# Search of crystals of space group P3m1 that contain sulfur for a wanted minimum direct gap

Among 8 crystals of space group P3m1 that contain sulfur, which one reaches a minimum direct gap of 0.62 eV, within 0.06 eV? Candidates are calculated one by one with PBE+D3(BJ) in VASP. All calculations start from structures already relaxed with PBEsol. Already known for every crystal is the mean atomic mass, given in the table below.

```
candidate  mean atomic mass (u)
CdZnS2                       60
MgZn2CdS4                    49
Zn3BeSeS3                    48
MgZn3TeS3                    56
Zn4TeSeS2                    67
NaLiS2                       24
Zn3SeS2                      57
MgZn3S4                      44
```

Earlier results for crystals of space group P3m1 that contain sulfur show that those with a higher mean atomic mass mostly have a smaller minimum direct gap, which helps guide the choice.

A first run on Zn3BeSeS3 yields 2.06 eV. With the last result too high, Zn4TeSeS2 follows (mean atomic mass 67 u, which is higher), and it gives 0.45 eV. The last two results, joined by a straight line, reach the target at a mean atomic mass of about 65 u. So next is CdZnS2, with 60 u, giving 1.46 eV. Unfortunately the search came up empty. What I have so far, combined with the rule used to pick candidates, says the wanted mean atomic mass lies between 60 u and 67 u. None of the untried candidates falls in that range. Closest was Zn4TeSeS2, at 0.45 eV.